Using r2SCAN in VASP, we search for the pressure that gives GaInCu2S4 (I-42m) a lattice parameter a of 5.342 Å, within 0.005 Å. Calculations were possible only at 0, 1.5, 3, 4.5 and 6 GPa.

Starting with 0 GPa, we get 5.426 Å. The value so far is too high. Since pressure usually shortens the lattice parameters, the next setting should lie on the side that corrects this, so we try 3 GPa, which gives 5.369 Å. Drawing a straight line through the last two results, we expect the target at about 4.4 GPa. The nearest setting we can use is 4.5 GPa. It gives 5.343 Å. With this result inside the tolerance, we can stop the search.

The runs discussed so far are summarised below in the order in which they were performed.

```
pressure (GPa),a (Å)
0,5.426
3,5.369
4.5,5.343
```